The goal is a band gap of 0.720 eV for W4Se7S (P3m1), within 0.006 eV. We vary the strain along [1-100] under uniaxial stress and calculate with PBE+D3(BJ) in VASP. Calculations are available only at 0, +1.2, +2.4 and +3.6 %.

A first run at 0 % yields 0.738 eV. The search began at an end of the available settings. That result exceeds the target. The next candidate is +2.4 %, on the only side left. It yields 0.706 eV.

The last two runs suggest, by a straight line, about +1.4 %. The closest setting we can use is +1.2 %. It yields 0.722 eV. It matches the target of 0.720 eV within the tolerance. No further runs are needed.